Matching a wanted maximum gap near the Fermi level among germanium-doped crystals

Here the aim is to find, among 12 germanium-doped crystals, one with a maximum gap near the Fermi level of 1.34 eV, within 0.08 eV. The calculations use r2SCAN+D3(BJ)-ATM in the unnamed plane-wave code and cover one candidate at a time.

The table below lists the distance to the site's neighbours of each candidate. These values come from earlier calculations.

```
candidate,crystal structure,defect,mean distance to neighbours (Å)
Sr3SiO,Imma,"Ge-doped, cell of 40 atoms",3.56
ZnSnO3,R-3,"Ge-doped, cell of 40 atoms",2.26
GaAgO2,Pna2_1,"Ge-doped, cell of 32 atoms",1.76
Na3InP2O8,C2/m,"Ge-doped, cell of 56 atoms",1.74
SrTiO3,cubic perovskite,"Ge-doped, cell of 40 atoms",1.91
CdCN2,R-3m,"Ge-doped, cell of 64 atoms",1.67
InS,Pnnm,"Ge-doped, cell of 32 atoms",2.53
CdCu2SnSe4,I-42m,"Ge-doped, cell of 32 atoms",2.42
Al4GaInAs2P4,C2,"Ge-doped, cell of 36 atoms",2.47
Ga5As4P,Cm,"Ge-doped, cell of 50 atoms",2.40
ZnCu2SiS4,Pmn2_1,"Ge-doped, cell of 32 atoms",2.24
GaS,P6_3/mmc,"Ge-doped, cell of 32 atoms",2.32
```

Earlier results for germanium-doped crystals show that those with a larger distance to the site's neighbours mostly have a smaller maximum gap near the Fermi level. This guides the choice.

The search begins with Ge-doped Sr3SiO, which gives 0.41 eV. Since this is too low, Ge-doped InS is chosen next. Its distance to the site's neighbours, 2.53 Å, is smaller. It gives 0.80 eV. The result is too low. The next candidate is Ge-doped ZnCu2SiS4, with a smaller distance to the site's neighbours of 2.24 Å. It gives 1.49 eV. A straight line through the last two results puts the target at a distance to the site's neighbours of about 2.30 Å. Of the candidates left, Ge-doped GaS comes nearest, at 2.32 Å. It gives 0.56 eV. This falls short of the target. The next crystal, Ge-doped ZnSnO3, has a smaller distance to the site's neighbours of 2.26 Å. Its result is 1.34 eV. So this crystal meets the target of 1.34 eV. The search stops.